## Finding the pressure at which AlB3N4 (Pmm2) has the desired minimum direct gap

At what pressure does the minimum direct gap of AlB3N4 (Pmm2) reach 2.720 eV, within 0.010 eV? This is determined by calculations with rev-vdW-DF2 in VASP. Runs can be carried out at the following settings only: 0, 1.5, 3, 4.5 and 6 GPa.

A first run is made at 4.5 GPa. It gives 2.803 eV.

Since the result lies above the target and the direction is not yet known, a second run is made at 6 GPa, giving 2.812 eV.

The last step went the wrong way, so the next run is at 3 GPa, on the other side. It gives 2.780 eV.

Going further in the same direction, to 0 GPa, gives 2.592 eV.

A straight line through the last two runs reaches the target at about 2.0 GPa. The nearest setting available is 1.5 GPa, which gives 2.713 eV.

This value meets the tolerance, and no further runs are needed.